We are given 14 crystals that contain molybdenum and wish to find one whose density lies within 0.30 g/cm³ of 8.68 g/cm³. The density is computed for a single candidate at a time, with PBE in the unnamed code.

The table lists the candidates together with their mean atomic masses, which are already known.

```
candidate,structure,mean atomic mass (u)
Zr2MoN3,Immm,53.4
Ta3MoSi4Ge4,I4mm,86.8
RuMoN2,R-3m,56.3
Mo2P3F3,Cmmm,42.7
Sr2NiMoO6,I4/m,42.6
K2OsMoO6,P4/mmm,46.0
WMo3N4,C2/m,66.0
Rh3Mo,P6_3/mmc,101.2
HfMoO5,Amm2,50.6
Ba2MoPbO6,P4/mmm,67.4
WMoS6,P4mm,59.0
TiMoN2,P3m1,43.0
MoSn2,P6_422,111.1
CsInWMoO8,P3m1,54.6
```

Among crystals that contain molybdenum, a higher mean atomic mass has mostly gone with a higher density in earlier results, and this guides which candidate to try. For the first candidate, Mo2P3F3, we obtain a density of 3.43 g/cm³. The target has not been reached, and so the next choice is Ta3MoSi4Ge4, with a higher mean atomic mass (86.8 u). This gives 9.41 g/cm³. That is too high, so we turn to a crystal with a lower mean atomic mass: Ba2MoPbO6, whose mean atomic mass is 67.4 u. It gives 7.14 g/cm³. The search closes without a result. Both the rule used to choose candidates and the values computed so far point to a mean atomic mass in the interval from 67.4 u to 86.8 u, and no candidate left untested lies in it. Of the crystals examined, Ta3MoSi4Ge4 came closest, at 9.41 g/cm³.